At what pressure does TiO2 (I4_1/amd) reach a volume per atom of 10.938 Å³, within 0.010 Å³? Calculations with LDA in CP2K 2026.2 can answer that, as follows. The set of settings is fixed at 0, 1.5, 3 and 4.5 GPa, and runs outside that set are not possible.

A first run at 0 GPa comes out at 11.028 Å³. The value so far is too high. Since pressure lowers the volume per atom, the next setting to try is 1.5 GPa, which gives 10.944 Å³. This result is close enough to 10.938 Å³, and the search ends after two runs.